The problem is to find the biaxial strain in the (001) plane at which the strain normal to the plane of BaTa2PbO6 (P4/mmm) reaches 0.84 %, within 0.10 %. Calculations with MACE-MPA-0 in MACE 0.3.16 are used to answer it. The admissible settings for a run are -2, -1, +1 and +2 %. No other values can be treated.

The first run, at −2 %, gives 1.56 %.

We know from physics that a crystal that is stretched in a plane usually gets thinner across it. With the present value too high, the appropriate next setting is −1 %, and the calculation there gives 0.77 %.

This value is close enough to 0.84 %, and the search is complete after two runs.